We looked for a crystal among 10 crystals of space group I4_1md whose maximum zone-centre phonon frequency without LO shift is 382 cm⁻¹, within 20 cm⁻¹, calculating one candidate at a time using PBEsol in the unnamed code.

For reference, here is the mean nearest-neighbour distance of every candidate, taken from previous calculations.

```
candidate  mean nearest-neighbour distance (Å)
TiMoSi                                   2.432
TiWN                                     2.067
GaIrO4                                   1.928
TiNbCN                                   2.127
InIrO4                                   1.954
In2S3                                    2.430
HfTiO4                                   1.964
GeSnO4                                   1.913
LiAlGe                                   2.622
NbP                                      2.519
```

Earlier data on crystals of space group I4_1md point the way here. Those with a larger mean nearest-neighbour distance mostly show a lower maximum zone-centre phonon frequency without LO shift. First in line is GeSnO4. Its maximum zone-centre phonon frequency without LO shift is 797 cm⁻¹. The result lies above the target. We therefore moved to a larger mean nearest-neighbour distance and tried NbP (2.519 Å), which gives 389 cm⁻¹. That matches the target of 382 cm⁻¹, and the search ends with this crystal.